One by one, 11 sheets that contain tungsten are calculated with PBE+D3(BJ) in VASP, with the goal of finding a minimum direct gap of 0.9 eV within 0.1 eV.

As a starting point, the following table gives the mean nearest-neighbour distance of each candidate, taken from earlier calculations.

```
candidate                           form  mean nearest-neighbour distance (Å)
WMoSe3S                     single layer                                 2.47
WMo2Se2S4                   single layer                                 2.43
WMoS4                       single layer                                 2.40
WS3                         single layer                                 2.21
WMoTe2Se2                       2 layers                                 2.61
WSeS          parallel, Se over a hollow                                 2.45
W2Mo2Se3S5                  single layer                                 2.43
WTeS        turned 180°, S over a hollow                                 2.52
W4Se3S5                     single layer                                 2.44
W3MoS8                      single layer                                 2.41
WTeSe            turned 180°, Te over Se                                 2.61
```

For sheets that contain tungsten, earlier results indicate that the minimum direct gap is mostly smaller where the mean nearest-neighbour distance is larger. This relation helps in choosing which candidate to try. For W3MoS8, the first candidate, the calculated minimum direct gap is 1.8 eV. As the value is too high, the next candidate should have a larger mean nearest-neighbour distance. For WTeSe, with 2.61 Å, the calculation gives 0.9 eV. This crystal is therefore the one being looked for, and the search stops.